Goal: find the share of Pd replaced by Rh at which Pd (fcc) has a lattice parameter a of 3.9130 Å, within 0.0060 Å. We use PBE calculations in Quantum ESPRESSO. Values are available at 0, 25, 50, 75 and 100 %. Other settings have no entries.

We start at 0 %. This gives 3.9447 Å. The first run used a setting at one end of the range. Its result was too high. Only settings on one side are left. The next run uses 50 % and gives 3.8888 Å. Drawing a straight line through the last two results puts the target near 28 %. The closest setting we can use is 25 %. The result is 3.9168 Å. The result is within the tolerance, so no further run is needed.